A crystal with a density of 7.0 g/cm³ (tolerance 0.3 g/cm³) is sought among 13 crystals that contain manganese. Each candidate is calculated in turn, using PBE in VASP.

For every candidate the mean atomic mass is known beforehand. It is given below.

| candidate | structure | mean atomic mass (u) |
|---|---|---|
| LiMnO2 | R3m | 23 |
| MgMnF4 | Cmmm | 26 |
| MnAs | Pnma | 65 |
| La2MnRuSi2 | P-4m2 | 82 |
| MnFe3 | P2/m | 56 |
| Li3Mn | P4/mmm | 19 |
| MnAu2 | I4/mmm | 150 |
| SrMnIn2 | I4/mmm | 93 |
| La4Mn2FeCoSn4 | I-42m | 105 |
| MnAl2Co | P4/mmm | 42 |
| MnCo2Pt | P4mm | 92 |
| SrV4Mn3O12 | Im-3 | 32 |
| MnZn3Cd2O6 | P3m1 | 48 |

For crystals that contain manganese, a higher mean atomic mass has mostly been found together with a higher density in earlier results. The next candidate was selected on this basis.

Starting with SrMnIn2, a density of 5.6 g/cm³ is obtained.

Since the result is too low, La4Mn2FeCoSn4 follows, its mean atomic mass being higher at 105 u. It gives 6.9 g/cm³.

With this result the search ends, since this crystal is the one being looked for.